### Selection among crystals that contain lithium by volume per atom

One of 9 crystals that contain lithium is to be identified whose volume per atom comes to 11.190 Å³, within 0.400 Å³. The candidates are calculated in turn with r2SCAN+D4 in the unnamed code. The candidates are listed below with their mean atomic mass, which is known beforehand.

```
candidate	mean atomic mass (u)
LiH3CS3 (Pna2_1)	14.77
RbLiIBr (R3m)	74.80
LiBiO3 (R-3)	52.78
Li3InO2 (Cmme)	27.94
RbLiBrF (R3m)	47.83
NaLi3H4 (Pm-3m)	5.98
LiGaS2 (I-42d)	35.20
Li4CuAgSb2 (R3m)	55.34
NaLiH2 (P4/mmm)	7.99
```

Within crystals that contain lithium, those with a higher mean atomic mass have in earlier results mostly shown a larger volume per atom. The next candidate is chosen with this in mind. The first calculation, for RbLiIBr, yields a volume per atom of 33.414 Å³. Since the value is too high, the search moves to a lower mean atomic mass and takes NaLi3H4 (5.98 u), which yields 9.634 Å³. A linear estimate from the last two results puts the target near a mean atomic mass of 10.48 u. The closest remaining candidate is NaLiH2, with 7.99 u, which yields 11.109 Å³. This is the crystal that was looked for, and the search stops here.